## Which of the crystals that contain chlorine has the wanted Young's modulus

Among 12 crystals that contain chlorine, a crystal with a Young's modulus of 25.0 GPa, within 2.0 GPa, is sought. Each Young's modulus comes from an LDA calculation in VASP, done one candidate after another. Earlier calculations give the formation energy for each candidate, as listed below.

| candidate | structure | formation energy (eV/atom) |
|---|---|---|
| Rb3ICl2 | P-6m2 | −1.954 |
| Rb2TeCl6 | Fm-3m | −1.481 |
| CsBa2PCl2 | P-6m2 | −1.825 |
| Cs3KCl4 | Im-3m | −2.124 |
| CsCl | CsCl type | −2.169 |
| PbClF | P4/nmm | −1.993 |
| SrClF | P4/nmm | −3.541 |
| Tl2TeCl6 | Fm-3m | −0.945 |
| Cs2ICl | R-3m | −1.970 |
| BaCaCl2F2 | P4mm | −3.469 |
| SrCl2 | fluorite | −2.732 |
| BaCl2 | fluorite | −2.807 |

For crystals that contain chlorine, earlier results indicate that the Young's modulus is mostly lower where the formation energy is higher, which informs the choice of candidate.

SrClF is the first candidate. Its Young's modulus is 79.5 GPa.

Since the result is too high, Rb2TeCl6 is chosen for its higher formation energy (−1.481 eV/atom). It gives 26.2 GPa.

Here the result falls within the tolerance, identifying this crystal as the one looked for.